Finding a crystal of chosen electron affinity among films with (10-10) faces

This brief searches 12 films with (10-10) faces for an electron affinity of 4.007 eV within 0.050 eV. Candidates are calculated one by one with HSEsol in VASP 6.6.1. Before the calculations, the structures were relaxed using PBEsol.

Earlier calculations supply the band gap for the candidates, tabulated here.

```
candidate          crystal structure                     film  band gap (eV)
In3Sb2As(10-10)                    –  12 Å, As at the surface          1.071
In3Sb2P(10-10)                     –   12 Å, P at the surface          0.946
Si(10-10)                   P6_3/mmc         13.3 Å, H-capped          1.294
ZnSe(10-10)                 wurtzite                    6.9 Å          2.884
GaSb(10-10)                 wurtzite                   14.9 Å          0.937
ScAl2Ga3N6(10-10)               P31m                   14.5 Å          3.582
SnC(10-10)                    P6_3mc         12.3 Å, H-capped          2.483
InN(10-10)                  wurtzite                    6.1 Å          1.359
Pb3Te2Se(10-10)                P-3m1                   15.5 Å          0.906
Al6SeC3S2(10-10)                P31m                    5.2 Å          1.549
In3BiSb2(10-10)                    –  12 Å, Bi at the surface          0.925
InSb(10-10)                        –  12 Å, Sb at the surface          1.158
```

Earlier results suggest that, within films with (10-10) faces, the electron affinity is mostly smaller where the band gap is larger. This informs the next choice.

The first candidate is InSb(10-10), with an electron affinity of 3.813 eV.

That is too low. The next candidate has a smaller band gap: Pb3Te2Se(10-10) (0.906 eV), which gives 4.020 eV.

The search ends with Pb3Te2Se(10-10): 4.020 eV, within tolerance, after two runs.